Matching a wanted formation energy within a set of crystals that contain aluminium

The target is a formation energy of -0.708 eV/atom, within 0.100 eV/atom. There are 10 crystals that contain aluminium to choose from. Each is calculated in turn with MACE-MPA-0 in MACE 0.3.16.

For each candidate, earlier calculations provide the volume per atom. These values are given in the table.

| candidate | structure | volume per atom (Å³) |
|---|---|---|
| YAl2N3 | Immm | 10.843 |
| AlIn2As3 | Pm | 27.379 |
| Al4Ni2PtIr | Pmm2 | 13.157 |
| AlInSbAs | P-4m2 | 29.425 |
| LaLu2AlO6 | I4/m | 13.117 |
| AlBSb2 | R3m | 23.876 |
| AlIn2N3 | P6_3mc | 14.241 |
| Al2SnO5 | Cmcm | 11.284 |
| Al4SiSnO10 | Amm2 | 10.387 |
| Al4CoNi2Pt | P4/mmm | 12.548 |

We choose candidates using a trend in earlier results for crystals that contain aluminium. In these, the formation energy is mostly higher when the volume per atom is larger. First, AlIn2N3 is calculated. The result is -0.369 eV/atom. This is too high, so the next candidate has a smaller volume per atom: Al4CoNi2Pt, with 12.548 Å³. It gives -0.715 eV/atom. This matches the target of -0.708 eV/atom. The search stops with this crystal.